**Selecting from crystals of space group I4/mmm by maximum atomic spin moment**

Among 10 crystals of space group I4/mmm, we look for one whose maximum atomic spin moment is 0.739 μB, allowing 0.100 μB. Each candidate's maximum atomic spin moment is calculated in turn using rev-vdW-DF2 in VASP.

Earlier calculations provide the volume per atom for each of the candidates, which we collect in the table below.

| candidate | volume per atom (Å³) |
|---|---|
| Mn2TlS2 | 17.72 |
| MnPb2N2 | 19.10 |
| FePb2N2 | 18.85 |
| Sr3Co2Cl2O5 | 14.77 |
| Eu2ZnSe3 | 26.00 |
| FeNi2 | 10.87 |
| CrPb2N2 | 19.44 |
| CuF | 11.92 |
| Ni2Pt | 12.38 |
| Ni3CuO4 | 9.16 |

Earlier results for crystals of space group I4/mmm show that those with a larger volume per atom mostly have a larger maximum atomic spin moment, and we use this to guide the choice of the next candidate.

The first candidate is FePb2N2, whose maximum atomic spin moment comes out at 2.980 μB. Since the result is above the target, we turn to a crystal with a smaller volume per atom, namely Ni2Pt (12.38 Å³). It gives 0.668 μB. This crystal satisfies the target of 0.739 μB, which ends the search.